Search among crystals that contain scandium for a given shear modulus

Target: a shear modulus of 100.9 GPa, within 3.0 GPa, among 10 crystals that contain scandium. Calculations run one candidate at a time, with MACE-MPA-0 in MACE 0.3.16. Earlier calculations give the volume per atom of every candidate:

| candidate | volume per atom (Å³) |
|---|---|
| Sc2O3 (P-3m1) | 11.3 |
| Y2ScAg3O6 (C2/m) | 16.2 |
| LiScO2 (P-6m2) | 11.8 |
| ScAl2GaSe6 (R3) | 22.0 |
| ScNbSi2O8 (I-4m2) | 10.8 |
| Sc4AlInN6 (Cmmm) | 11.3 |
| ScAl3O6 (P-3m1) | 10.0 |
| Sc2TaNbO8 (Cmmm) | 12.2 |
| ScZr3Al12 (P4mm) | 17.2 |
| ScAlIn2N4 (I-4) | 14.2 |

Guide for the choice: in earlier results for crystals that contain scandium, volume per atom and shear modulus mostly move in opposite directions, a larger volume per atom with a lower shear modulus.

First candidate: Sc2O3, with a shear modulus of 43.0 GPa. To raise the result, the next crystal has a smaller volume per atom: ScAl3O6, at 10.0 Å³. Its calculation gives 101.4 GPa. Found after two runs: this crystal is within the tolerance of the target value.